# Finding the biaxial strain in the (001) plane that gives Ta2O5 (Cmmm) a chosen volume per atom

We look for the biaxial strain in the (001) plane that brings the volume per atom of Ta2O5 (Cmmm) to 14.48 Å³, within 0.04 Å³, using MACE-MPA-0+D3(BJ) calculations in MACE 0.3.16. Only the settings -1.6, -0.8, 0, +0.8 and +1.6 % are available for runs.

Starting at 0 %, the result is 14.05 Å³. +0.8 % is chosen next, because the value is too low and stretching a crystal usually gives it more volume. It gives 14.26 Å³. A linear estimate from the last two runs gives about +1.64 %. The next run uses the nearest setting, +1.6 %, and gives 14.48 Å³. That is within the tolerance. The search stops here, after three runs.